Calculations with r2SCAN, performed in VASP 6.6.1, are used to find the pressure at which Rb3SbBr6 (Fm-3m) has a density of 3.80 g/cm³, allowing a deviation of 0.04 g/cm³. Calculations are available only at the settings 0, 1.5, 3 and 6 GPa.

The first run, at 0 GPa, gives 3.31 g/cm³. The value so far is too low. Since pressure raises the density, the next run used 1.5 GPa, which gave 3.60 g/cm³.

From the last two runs, a linear estimate puts the target at roughly 2.5 GPa. At 3 GPa, the nearest setting available, the result is 3.82 g/cm³. The result falls within the tolerance, which ends the search after three runs.

The complete sequence of runs is shown in the table that follows, from first to last.

```
pressure (GPa)  density (g/cm³)
0                          3.31
1.5                        3.60
3                          3.82
```